**Finding the biaxial strain in the (110) plane that gives MgIn4HgS8 (F-43m) a wanted band gap**

The task: find the biaxial strain in the (110) plane at which MgIn4HgS8 (F-43m) has a band gap of 0.21 eV, to within 0.03 eV. Each run is a PBEsol calculation in CP2K 2026.2. The crystal structures were relaxed beforehand with another method, r2SCAN. The choice is limited to 0, +1.5, +3 and +4.5 %, the only settings at which runs can be made.

A first run at +3 % gives 0.39 eV. We are too high, and a single run says nothing about the direction. So we also run at +4.5 %, which gives 0.21 eV. This meets the target within the tolerance, and the search ends.